At which biaxial strain in the (0001) plane does the volume per atom of Mg2TaMoO6 (R3) come to 11.637 Å³, within 0.008 Å³? This was determined from CHGNet 0.3.0 calculations performed in the chgnet package. Runs are available at 0, +0.5, +1 and +1.5 % and at no other settings.

The first calculation, at +1.5 %, gave 11.747 Å³. The next setting, +1 %, was selected on physical grounds: the value so far was too high, and stretching a crystal usually gives it more volume. This run gave 11.694 Å³. A straight line through the last two points reaches the target at about +0.46 %. The nearest available setting is +0.5 %, which gave 11.641 Å³. The result is within the tolerance, and no further runs were needed. In total the search took three runs.